The search covers 11 crystals of two elements. The goal is a volume per atom of 15.58 Å³ within 0.70 Å³, calculated for each candidate in turn with revPBE in VASP 6.6.1. The table gives the mean atomic mass, already known, for every candidate.

| candidate | mean atomic mass (u) |
|---|---|
| CaO (rock salt) | 28.0 |
| SnTe (CsCl type) | 123.2 |
| ZnSe (zinc blende) | 72.2 |
| LiBr (rock salt) | 43.4 |
| GdIn3 (Cu3Au type) | 125.4 |
| Ni2Si (Pnma) | 48.5 |
| HfO2 (Pca2_1) | 70.2 |
| NiO (rock salt) | 37.3 |
| Al2O3 (R-3c) | 20.4 |
| ZrS (rock salt) | 61.6 |
| MgO2 (Pa-3) | 18.8 |

For crystals of two elements, previous calculations show that mean atomic mass and volume per atom mostly rise together. A higher mean atomic mass thus points to a larger volume per atom, and we choose accordingly.

The search begins with Al2O3. The calculation yields a volume per atom of 8.87 Å³.

The value is too low. Next is HfO2, whose mean atomic mass of 70.2 u is higher, and the result is 11.44 Å³.

The result lies below the target. You move to a higher mean atomic mass and pick ZnSe (72.2 u), which yields 24.30 Å³.

None of the untried candidates has a mean atomic mass between 70.2 u and 72.2 u, the range that the results and the search rule point to. The search therefore ends without a match after three runs. The closest value comes from HfO2: 11.44 Å³.